Mean nearest-neighbour distance of ZnCu2GeSe4 (I-42m) as a function of biaxial strain in the (100) plane

At which biaxial strain in the (100) plane does the mean nearest-neighbour distance of ZnCu2GeSe4 (I-42m) equal 2.400 Å, within 0.001 Å? SevenNet-0+D3(BJ) calculations in SevenNet 0.13.0 are used to answer this. Runs are available at -1, 0, +1 and +2 % and at no intermediate or further settings.

At 0 %, the first calculation gives 2.396 Å. Because stretching a crystal usually moves its atoms apart, a value that is too low indicates which side to search. The next setting was +2 %, and the result was 2.405 Å. Drawing a straight line through the last two points puts the target near +0.9 %. The run at +1 %, the nearest available setting, gives 2.400 Å. Since this is close enough to 2.400 Å, the search is complete.